A target effective electron mass among crystals that contain boron

We look for a crystal among 13 crystals that contain boron whose effective electron mass is 0.302 mₑ, to within 0.010 mₑ. Candidates are calculated one by one with r2SCAN in VASP.

For each candidate, the band gap from earlier calculations is as follows.

| candidate | band gap (eV) |
|---|---|
| Sc4AlBN6 (P3m1) | 2.18 |
| GaB2SbAs2 (I-4m2) | 0.38 |
| Al2BN3 (P6_3mc) | 4.95 |
| B2SeC (I-42d) | 1.06 |
| B6As (R-3m) | 2.88 |
| InCu2BSe4 (I-4) | 0.97 |
| YScB2S6 (R-3) | 2.05 |
| AlAu2BSe4 (I-4) | 0.69 |
| B6P (R-3m) | 2.68 |
| AlInB2N4 (Pm) | 1.29 |
| LiSiBS4 (I-4) | 3.46 |
| Sc3Al3In5BN12 (P31m) | 1.36 |
| B3Sb2As (Imm2) | 0.84 |

In earlier results for crystals that contain boron, the effective electron mass was mostly larger when the band gap was larger. The next candidate is chosen with this in mind.

1. The search begins with B2SeC, and the result is 0.335 mₑ.
2. The result lies above the target, so the search moves to a smaller band gap. B3Sb2As, at 0.84 eV, gives 0.297 mₑ.

So this is the crystal that was looked for, and no further candidates need to be checked.